Our task is to find the share of S replaced by Se that brings the mean nearest-neighbour distance of Cu3AsS4 (P-43m) to 2.295 Å, within 0.006 Å. Each trial is a calculation with r2SCAN-L, run in VASP 6.6.1. Runs can only be made at 0, 25, 50, 75 and 100 %.

We start at 0 %. The result is 2.283 Å. The opening run, at one extreme of the settings, fell short of the target. Because of this, only settings on one side are left. We try 50 % next and obtain 2.316 Å.

A linear estimate from the last two runs puts the target at about 18 %. The closest setting we can use is 25 %, and it gives 2.297 Å. We are now within the tolerance, and the search is complete.